## Search among crystals that contain indium for a target minimum direct gap

Among 13 crystals that contain indium, which one has a minimum direct gap of 2.47 eV, within 0.10 eV? mBJ calculations in VASP are run for one candidate at a time. Geometries were not relaxed here. They were taken from a relaxation with r2SCAN.

The mean atomic mass of each candidate is already known:

```
candidate    structure  mean atomic mass (u)
AlIn2P3           P3m1                  58.3
GaInAs2           P3m1                  83.6
AlGa2In3Sb6       C222                 103.5
CaAlInTe2S2         C2                  71.6
Sc2AlIn2N5        C2/m                  41.7
Rb2InAgCl6       Fm-3m                  60.6
Sc2GaInO6           R3                  37.0
Ba2InSbO6        Fm-3m                  60.7
ZnIn4CdSe8          C2                  90.6
In2CdSe4         P-42m                  94.0
In2TeSe           Fmmm                 109.1
AlIn2BP4            Cm                  48.9
GaInS3        P6_3/mmc                  56.1
```

For crystals that contain indium, earlier results indicate that the minimum direct gap is mostly smaller where the mean atomic mass is higher. The search uses this to decide which candidate to try. Starting with ZnIn4CdSe8 gives a minimum direct gap of 1.98 eV. Below the target. A lower mean atomic mass is needed, so GaInAs2 comes next, with 83.6 u. Its result is 0.58 eV. GaInAs2 goes against the rule of thumb. Its result is further from the target. The mean atomic mass alone does not decide. The search continues. With the result below the target, the search moved to AlIn2BP4, whose mean atomic mass is lower at 48.9 u, and obtained 0.87 eV. Too low, so the search moves to a lower mean atomic mass. Sc2GaInO6 has 37.0 u and gives 5.22 eV. By a straight line through the two latest results, the target lies near a mean atomic mass of 44.5 u. Sc2AlIn2N5 is closest among the rest, at 41.7 u, and gives 2.47 eV. This crystal meets the target. Done.